Using PBE in VASP, we went through 12 crystals that contain zinc one candidate at a time, looking for one with a minimum direct gap of 2.764 eV, within 0.090 eV.

Below, the candidates are listed together with their known mean atomic mass.

| candidate | mean atomic mass (u) |
|---|---|
| Zn5CdSe3S3 (P3m1) | 64 |
| Ba2ZnS3 (P-6) | 73 |
| CaZnTe2 (R-3m) | 90 |
| ZnS (zinc blende) | 49 |
| Mg5ZnO6 (R3) | 24 |
| Zn4HgTe5 (Imm2) | 110 |
| ZnAgP2HO7 (P-1) | 29 |
| Zn5CdO6 (P3m1) | 45 |
| LiZnAlF6 (P-31c) | 24 |
| MgZn3S4 (Pmm2) | 44 |
| CaZnSn2O6 (R3) | 44 |
| Y2ZnSe4 (I-42m) | 80 |

Among crystals that contain zinc, a higher mean atomic mass has mostly gone together with a smaller minimum direct gap in earlier results. This trend guides which candidate we try next.

Calculating ZnS first, we find a minimum direct gap of 2.015 eV. The result falls short of the target, which points to a lower mean atomic mass. We therefore take ZnAgP2HO7 (29 u) and obtain 2.705 eV. The result falls within the tolerance, so this is the crystal the search was after.